# Candidate search for a given maximum zone-centre phonon frequency without LO shift among crystals of space group P-42m

Target: a maximum zone-centre phonon frequency without LO shift of 289.2 cm⁻¹, within 10.0 cm⁻¹, among 11 crystals of space group P-42m. Candidates are calculated one at a time with PET-OMAD-S in UPET.

Earlier calculations give the following values of mean nearest-neighbour distance for the candidates.

```
candidate,mean nearest-neighbour distance (Å)
AlGaIn2Sb4,2.7067
Al2GaSbN4,1.9794
AlGa2InAs4,2.4864
Y6AlInN8,2.1515
MgCd5As4,2.7144
MgZn5As4,2.5263
Al6GaBAs8,2.3482
Li6WSiTe8,2.6107
YAl2GaN4,1.9712
Ga4SbAs2P,2.4390
Li6WSiSe8,2.3952
```

For crystals of space group P-42m, earlier results indicate that maximum zone-centre phonon frequencies without LO shift mostly fall as mean nearest-neighbour distances rise. Candidates are chosen accordingly.

1. Ga4SbAs2P is calculated first: 322.4 cm⁻¹.
2. Too high. Next is AlGa2InAs4, with the larger mean nearest-neighbour distance of 2.4864 Å, giving 337.5 cm⁻¹.
3. For AlGa2InAs4 the result moved the wrong way. This shows that mean nearest-neighbour distance alone does not determine the outcome. The search continues. A candidate with a larger mean nearest-neighbour distance should bring the value down. The next one is Li6WSiTe8, whose mean nearest-neighbour distance is 2.6107 Å, and it gives 373.0 cm⁻¹.
4. The result for Li6WSiTe8 moved away from the target, against the rule of thumb. Mean nearest-neighbour distance is not all that counts. The search continues. A candidate with a larger mean nearest-neighbour distance should bring the value down. The next one is MgCd5As4, whose mean nearest-neighbour distance is 2.7144 Å, and it gives 240.6 cm⁻¹.
5. From a straight line through the last two points, the target corresponds to a mean nearest-neighbour distance of about 2.6763 Å. AlGaIn2Sb4, at 2.7067 Å, comes nearest among those left and yields 294.4 cm⁻¹.

This crystal matches the target of 289.2 cm⁻¹. The search ends after five runs.